**Finding the right strain along [0001] under uniaxial stress for a chosen static permittivity in WSe2 (P6_3/mmc)**

At which strain along [0001] under uniaxial stress does the static permittivity of WSe2 (P6_3/mmc) reach 13.6, give or take 0.1? Calculations with PBE+D3(BJ) in VASP 6.6.1 can answer that. Runs are possible at -3.6, -2.4, -1.2 and 0 %, and at no other settings.

A first calculation at -3.6 % yields 14.2.

The opening run sat at one end of the range of settings, and its value was too high. With only one direction left to explore, we move to -1.2 %, which produces 13.6. That is within the tolerance, so the search ends here after two runs.